The task: find the biaxial strain in the (001) plane at which the minimum direct gap of SnO2 (rutile) comes to 0.854 eV, within 0.010 eV. The runs use LDA in GPAW 26.7.0. Each run must use one of the listed settings. These are 0, +1, +2 and +3 %.

We start at 0 %. The result is 1.115 eV. Because the first run sat at the end of the range and came out too high, only one side can be searched. +2 % is tried next. It yields 0.930 eV. Next comes a linear estimate. The last two runs point to about +2.8 %. At +3 %, the closest setting, the result is 0.849 eV. This is within the tolerance. The search ends.